The aim of this series is to determine at which share of Ga replaced by Al the electronic permittivity of Ga2O3 (R-3c) reaches 4.34, within 0.06. Calculations with PBEsol in VASP are used to answer this. The available settings are limited to 0, 25, 50, 75 and 100 %, and calculations at intermediate values are not possible.

The initial run was made at 50 % and produced 3.80.

To determine the direction of change, given that the value is too low, a second run was made at 25 %. It produced 4.06.

The direction of the last step was correct, but its size was not sufficient. Proceeding further to 0 % gave 4.37.

The search is therefore complete, having required three runs in total.